The electronic permittivity of AlN (rock salt) is to be brought to 5.075, within 0.010, by choosing the biaxial strain in the (111) plane. PBEsol calculations in Quantum ESPRESSO are used. Runs can be made at -2, -1, 0, +1 and +2 % only.

At 0 %, the first result is 5.192. The value is above the target. The direction is not yet known, so a second run follows at +2 %. The result is 5.328. By a linear estimate, the target lies at about -1.7 %. The run is made at -2 %, the nearest possible setting. It yields 5.082. With 5.082 at -2 %, the target is met. The search used three runs.

The following table summarizes the runs. Their order is the order in which they were made.

```
strain (%),electronic relative permittivity
0,5.192
2,5.328
-2,5.082
```